Among 11 crystals of space group Imma, we look for a mean nearest-neighbour distance of 1.959 Å within 0.030 Å. Candidates are run one after another, with SevenNet-0 in SevenNet 0.13.0. The mean atomic mass of each candidate is already known:

| candidate | mean atomic mass (u) |
|---|---|
| CaTa2SnO7 | 58 |
| ScZnGaO4 | 35 |
| ZnCdGeO4 | 45 |
| V2AlO4 | 28 |
| TiSnSe4 | 80 |
| Sn2BiSbO7 | 62 |
| Na2AlNiF7 | 24 |
| YAlSe3 | 71 |
| MoSnS4 | 57 |
| MgSn2O4 | 47 |
| TiIn | 81 |

For crystals of space group Imma, those with a higher mean atomic mass mostly have a larger mean nearest-neighbour distance. We use this to choose the next candidate.

1. First candidate: MoSnS4, with 2.468 Å.
2. Too high. Next is V2AlO4, whose mean atomic mass is lower, at 28 u. The result is 1.956 Å.

That is the crystal we were after. The search ends.